Here I looked for the pressure that gives Ba2ZrHfO6 (P4/mmm) a mean nearest-neighbour distance of 2.229 Å, allowing a deviation of 0.001 Å. All runs used PBEsol in VASP 6.6.1. Since the calculations can only be done at 0, 1.5, 3, 4.5 and 6 GPa, the question really comes down to which of these settings gets closest.

The first run, at 0 GPa, gives 2.249 Å. The current result is too high, and pressure usually brings the atoms closer together. Putting those two together, the next setting to try was 1.5 GPa. It gave 2.243 Å.

The last two points, joined by a straight line, hit the target at about 5.0 GPa. The nearest setting to that is 4.5 GPa, which comes out at 2.231 Å. The value moved toward the target, though not far enough. Going further, to 6 GPa, gives 2.225 Å. Between 4.5 GPa and 6 GPa there is no setting left to try, and neither result is within the tolerance of the target. The target, 2.229 Å, lies between them. The nearest result is that of 4.5 GPa, 2.231 Å, and a linear interpolation puts the crossing at about 5.0 GPa.